Adjusting the pressure to obtain a target lattice parameter a for V3Ga (Pm-3n)

We searched for the pressure that brought the lattice parameter a of V3Ga (Pm-3n) to 4.61 Å, within 0.01 Å, using MACE-MPA-0 calculations performed with MACE 0.3.16. The grid of settings comprised 0, 4, 8 and 16 GPa only.

The first run, at 4 GPa, gave 4.73 Å. The result was too high. It is known that pressure usually shortens the lattice parameters. The search therefore moved to 8 GPa, and this run gave 4.68 Å. From the last two points, a linear estimate put the target at roughly 13.6 GPa. The closest setting, 16 GPa, was used next and gave 4.61 Å. This lay close enough to the target of 4.61 Å, and the search stopped after three runs.